### A screen of crystals of three elements for a chosen density

The question was which of 10 crystals of three elements had a density of 9.88 g/cm³, within 0.30 g/cm³. We calculated the density one candidate at a time, with r2SCAN in the unnamed code. For each candidate, the mean atomic mass was known in advance. The table gives it.

```
candidate  structure  mean atomic mass (u)
Ta2NbO6        P-3m1                  61.2
Tl2SiF6        Fm-3m                  61.2
TiZnRh2      Heusler                  79.8
ZrTi3Si4      Cmc2_1                  43.4
LaRh2Si2      I4/mmm                  80.2
YSc5N6          C2/m                  33.1
AlCo2W        P4/mmm                  82.2
CsSb4F13         I-4                  48.2
WMoC2          P-3m1                  76.0
HfSO5           Pnma                  41.5
```

The choice followed earlier results for crystals of three elements. In these, the density was mostly higher where the mean atomic mass was higher.

1. AlCo2W was calculated first. The density was 11.38 g/cm³.
2. This was too high. We picked WMoC2, with a lower mean atomic mass of 76.0 u. The result was 12.04 g/cm³.
3. The value for WMoC2 went the wrong way. Mean atomic mass did not explain everything. We kept searching. Since the last value is too high, the next candidate is Ta2NbO6, with a lower mean atomic mass of 61.2 u. We obtain 9.97 g/cm³.

The crystal matched the target. We stopped here.